# Finding the pressure that gives CeIr5 (P6/mmm) a chosen mean nearest-neighbour distance

Here we search for one setting. What pressure brings the mean nearest-neighbour distance of CeIr5 (P6/mmm) to 2.642 Å? We accept any result within 0.003 Å. The runs use the unnamed code with r2SCAN. Runs are possible at 0, 5, 10, 15 and 20 GPa, and at no other setting.

The first run is at 0 GPa. It gives 2.704 Å. Physics tells us that pressure usually brings the atoms closer together. The value is too high, so we step to 5 GPa. The result is 2.686 Å.

Fit a straight line to the last two points. The target falls at roughly 17.2 GPa. So we run at 15 GPa, the nearest setting. We get 2.656 Å. A linear estimate from the last two runs puts the target near 19.7 GPa. We take the closest setting we have, 20 GPa. The result is 2.642 Å. This is close enough. At 20 GPa we get 2.642 Å, which meets the target. We needed four runs.